## Selecting from crystals with the zinc-blende structure by lattice parameter a

This brief records a search among 11 crystals with the zinc-blende structure for a lattice parameter a of 6.15 Å (tolerance 0.07 Å). Each candidate is calculated in turn with GPAW 26.7.0 at the PBE level.

The candidates and their mean atomic mass, which is already known, are given below.

| candidate | mean atomic mass (u) |
|---|---|
| CdAs | 93.67 |
| SnO | 67.35 |
| GeSb | 97.19 |
| CoN | 36.47 |
| NiSb | 90.23 |
| BeSe | 43.99 |
| SiGe | 50.36 |
| CdS | 72.23 |
| VN | 32.47 |
| MgSe | 51.64 |
| CuI | 95.22 |

Among crystals with the zinc-blende structure, a higher mean atomic mass has in earlier results mostly gone together with a larger lattice parameter a. The search makes use of this tendency.

Calculation begins with SiGe, which gives 5.61 Å.

Since the value falls short of the target, the next candidate has a higher mean atomic mass. This is SnO (67.35 u), which yields 5.46 Å.

The value for SnO runs counter to the rule of thumb, moving away from the target. Mean atomic mass is therefore not the sole guide, and further candidates are considered. Being too low, the last result points to a higher mean atomic mass. CdAs, with 93.67 u, is calculated next and gives 6.12 Å.

This candidate satisfies the target within the tolerance, which completes the search after three runs.